Which of 9 crystals of space group I-42m has a mean nearest-neighbour distance of 2.523 Å, within 0.020 Å? The mean nearest-neighbour distance is calculated with r2SCAN in VASP, one candidate at a time.

The table below gives the known mean atomic mass of each candidate.

| candidate | mean atomic mass (u) |
|---|---|
| Al2SnPbO6 | 47.6 |
| ZnIn2Se4 | 87.3 |
| Na2BeSnSe4 | 61.2 |
| Hf2TiNbO8 | 52.1 |
| Cu2GeO4 | 37.7 |
| CdCu2GeTe4 | 102.8 |
| SrCaZr2O6 | 40.6 |
| CdCu2GeS4 | 55.0 |
| CdCu2GeSe4 | 78.5 |

In earlier results for crystals of space group I-42m, a larger mean nearest-neighbour distance is mostly found together with a higher mean atomic mass. This helps in picking the next candidate. For the first candidate, SrCaZr2O6, the calculated mean nearest-neighbour distance is 2.179 Å. This is below the target, and Na2BeSnSe4 is chosen next for its higher mean atomic mass of 61.2 u. It yields 2.447 Å. With the value too low, a candidate with a higher mean atomic mass follows. ZnIn2Se4, whose mean atomic mass is 87.3 u, gives 2.510 Å. This crystal is the one that was looked for, and the search ends after three runs.